The question is which of 14 crystals of three elements has a density of states near the Fermi level of 0.12 states/eV per atom, within 0.02 states/eV per atom. The density of states near the Fermi level is calculated with r2SCAN in the unnamed plane-wave code, one candidate at a time. The atomic positions and cell shapes had been optimized beforehand with rVV10. The mean atomic mass of each candidate is already known and is listed in the following table.

```
candidate	mean atomic mass (u)
NbWS4 (P-6m2)	67.5
MoSnTe4 (P3m1)	120.8
NbMoSe4 (P-6m2)	84.1
ZnGeO2 (P4/nmm)	42.5
Ga2Ge2Te5 (P-3m1)	102.5
VPtTe4 (P2/m)	126.1
VSnTe4 (P2/m)	113.3
CrPtS4 (P2/m)	62.6
ScBN2 (C2/m)	20.9
V2Ge2Te5 (P-3m1)	98.3
RuPBr (P-6m2)	70.6
B2AsN (C2/m)	27.6
Al2Ge2Se5 (P-3m1)	66.0
SiSI2 (C2/m)	78.5
```

Earlier results for crystals of three elements show that those with a higher mean atomic mass mostly have a higher density of states near the Fermi level, and this trend guided the choice.

The first candidate is VSnTe4, whose density of states near the Fermi level comes out as 0.64 states/eV per atom. As the value is above the target, ZnGeO2 is chosen next for its lower mean atomic mass of 42.5 u, and it gives 0.13 states/eV per atom. Its result meets the target of 0.12 states/eV per atom within the tolerance, which identifies it as the crystal sought.